BaPtSb (P-6m2): setting the lattice parameter a through the choice of share of Ba replaced by Sr

The question is at which share of Ba replaced by Sr the lattice parameter a of BaPtSb (P-6m2) reaches 4.510 Å, within 0.001 Å. I approached it with PBEsol calculations in VASP. Runs are possible at 0, 33.3, 66.7 and 100 % and at no other settings.

At 0 %, the calculation gives 4.533 Å. With the first run at the end of the available range giving a value that is too high, all remaining settings lie on one side of it. Of these, 33.3 % is tried next and gives 4.524 Å. Drawing a straight line through the two most recent points puts the target near 85 %, so the next run is at 100 %, the closest setting available, and it yields 4.510 Å. The result is within the tolerance, which ends the search after three runs.